Calculations with r2SCAN, performed in GPAW, are used to determine the biaxial strain in the (100) plane at which K6Si2O7 (P2_1/c) attains a band gap of 3.96 eV, within 0.01 eV. The admissible settings for a run are limited to 0, +1.5, +3 and +4.5 %.

A first calculation at +3 % gives a value of 4.08 eV. Since the value is too high and its dependence on the setting is not yet known, a further run is made at +1.5 %. It gives 4.18 eV.

A straight line through the last two runs reaches the target at about +4.8 %. The nearest available setting, +4.5 %, gives 3.97 eV. This satisfies the tolerance. In total the search comprised three runs.

A complete list of the runs, in the order in which they were made, is given in the table below.

```
strain (%)  band gap (eV)
3                    4.08
1.5                  4.18
4.5                  3.97
```